This record asks which of 11 crystals that contain oxygen has a density of 7.11 g/cm³, to within 0.10 g/cm³. The density is calculated for one candidate at a time with PBEsol in SIESTA. The mean atomic mass of each candidate is already known and is listed below.

| candidate | structure | mean atomic mass (u) |
|---|---|---|
| Sc2SiGeO7 | Cm | 27.51 |
| GaInO3 | P6_3/mmc | 46.51 |
| BaSrMo2O6 | P4/mmm | 51.28 |
| Zr4HfO10 | R-3m | 46.89 |
| BaCaZr2O6 | P4/mmm | 45.59 |
| Al2Ga2CO4 | Cc | 29.94 |
| Sc2Sn2O7 | C2/m | 39.94 |
| CaSnSO2 | P4/mmm | 44.57 |
| Ag6SbAsO8 | P23 | 60.74 |
| Lu2Ge2O5 | P-3m1 | 63.91 |
| BaBiO3 | cubic perovskite | 78.86 |

For crystals that contain oxygen, earlier results link a higher mean atomic mass to a higher density in most cases, so candidates were chosen with this in mind.

1. The search begins with CaSnSO2, whose density comes out at 4.41 g/cm³.
2. The value is below the target, so BaBiO3 is chosen for its higher mean atomic mass of 78.86 u. Its result is 7.71 g/cm³.
3. The value is above the target, so Lu2Ge2O5 is chosen for its lower mean atomic mass of 63.91 u. Its result is 7.10 g/cm³.

This crystal is therefore the one sought, and the search ends here.